We seek the thickness of a film with (110) faces at which the band gap of SiO2 (I-42d) reaches 3.690 eV within 0.006 eV, using calculations with PBE in ABINIT 10.8.3. The accessible settings are limited to 7.1, 8.9, 10.7 and 12.5 Å.

Starting at 7.1 Å, the result is 3.565 eV. The first run, at the limit of the available settings, gave too low a value. Only the settings on one side are left, and 8.9 Å is tried next: 3.614 eV. The step was in the right direction but too short. Going further, to 10.7 Å, gives 3.662 eV. Since the last step fell short, the run at 12.5 Å, further in the same direction, follows and gives 3.692 eV. This is within tolerance of the target, and the search ends.